# The share of Ru replaced by Ir at which RuO2 (rutile) attains a prescribed density

For RuO2 (rutile), the share of Ru replaced by Ir is to be found at which the density equals 10.66 g/cm³ within 0.20 g/cm³. To this end, a series of calculations is performed in the unnamed code with r2SCAN+rVV10. Runs were possible at 0, 25, 50, 75 and 100 % only, and the discussion below is confined to these settings.

The first calculation, at 0 %, gives 7.14 g/cm³. With the initial run placed at the end of the range and its result lying below the target, every remaining candidate setting lies on a single side. Of these, 50 % is taken next, and it gives 9.49 g/cm³.

A linear estimate based on the last two runs places the target near 75 %. The closest setting that can be used is 75 %, and there the result is 10.64 g/cm³. This lies within the tolerance, and the search therefore ends after three runs.